Search across arsenic-doped crystals for a given change in volume per atom

The aim is to find, among 13 arsenic-doped crystals, one with a change in volume per atom of 4.52 % within 0.30 %. Candidates are calculated one by one using HSE06 in the unnamed plane-wave code. The distance to the site's neighbours of each candidate is known from earlier calculations and is listed below.

| candidate | crystal structure | defect | mean distance to neighbours (Å) |
|---|---|---|---|
| Cu2GeTeS2 | Imm2 | As-doped, cell of 30 atoms | 2.3766 |
| Ti6SiGe2 | P-62m | As-doped, cell of 54 atoms | 2.5755 |
| LaGaS2O | Pbcm | As-doped, cell of 40 atoms | 2.3375 |
| Sn3PbTe4 | Cmmm | As-doped, cell of 32 atoms | 2.9715 |
| InN | wurtzite | As-doped, cell of 48 atoms | 1.8521 |
| BaIrGe | P4/nmm | As-doped, cell of 48 atoms | 2.4393 |
| ZnGaNO | Pca2_1 | As-doped, cell of 32 atoms | 2.2999 |
| HfN | rock salt | As-doped, cell of 54 atoms | 2.4655 |
| Hf3Si2 | P4/mbm | As-doped, cell of 30 atoms | 2.7643 |
| TiFe4Si3 | P4/mmm | As-doped, cell of 32 atoms | 2.3799 |
| MgGeN2 | Pna2_1 | As-doped, cell of 32 atoms | 2.3633 |
| Cu2HgSiTe4 | I-42m | As-doped, cell of 32 atoms | 2.4249 |
| SnS2 | Fd-3m | As-doped, cell of 24 atoms | 2.4901 |

In earlier results for arsenic-doped crystals, crystals whose distance to the site's neighbours is larger mostly have a change in volume per atom that is smaller. This trend steers the search. We begin with As-doped Hf3Si2, which gives 0.11 %. The last result is short of the target, so the search moves to As-doped ZnGaNO, which has a smaller distance to the site's neighbours (2.2999 Å). It returns 4.73 %. This crystal meets the target of 4.52 %, which concludes the search after two runs.